### The density across crystals that contain tungsten and the search for a target value

We search 14 crystals that contain tungsten for a density of 14.2 g/cm³. The tolerance is 0.3 g/cm³. Candidates are calculated one at a time with PBE in VASP. For each candidate, the mean atomic mass is already known:

```json
[
  {"candidate": "Ti2PtWSi4", "structure": "Pm", "mean atomic mass (u)": 73.37},
  {"candidate": "TiAlWC", "structure": "R3m", "mean atomic mass (u)": 67.67},
  {"candidate": "MnWO4", "structure": "Cmmm", "mean atomic mass (u)": 50.46},
  {"candidate": "WMo3N4", "structure": "P-3m1", "mean atomic mass (u)": 65.96},
  {"candidate": "WSnS5", "structure": "I4mm", "mean atomic mass (u)": 66.12},
  {"candidate": "NbAl10W", "structure": "P312", "mean atomic mass (u)": 45.55},
  {"candidate": "FeWB8", "structure": "C2/m", "mean atomic mass (u)": 32.62},
  {"candidate": "TiWO4", "structure": "Imm2", "mean atomic mass (u)": 49.28},
  {"candidate": "NbRu2WO8", "structure": "P2/m", "mean atomic mass (u)": 50.57},
  {"candidate": "CrReW2O12", "structure": "I4/mmm", "mean atomic mass (u)": 49.87},
  {"candidate": "VWSi", "structure": "I4mm", "mean atomic mass (u)": 87.62},
  {"candidate": "HfVWC3", "structure": "P3m1", "mean atomic mass (u)": 74.88},
  {"candidate": "VW2Ge6", "structure": "C2/m", "mean atomic mass (u)": 94.93},
  {"candidate": "HfTaWC3", "structure": "I4mm", "mean atomic mass (u)": 96.55}
]
```

Earlier results on crystals that contain tungsten help here. Where the mean atomic mass is higher, the density is mostly higher. The next candidate is chosen on this basis.

We calculate MnWO4 first. Its density is 7.4 g/cm³. We are below the target. We pick a crystal with a higher mean atomic mass. That is VW2Ge6, with 94.93 u, and it gives 10.3 g/cm³. The last result is too low. So the next candidate has a higher mean atomic mass: HfTaWC3, at 96.55 u. It gives 14.2 g/cm³. That crystal meets the target of 14.2 g/cm³. The search ends after three runs.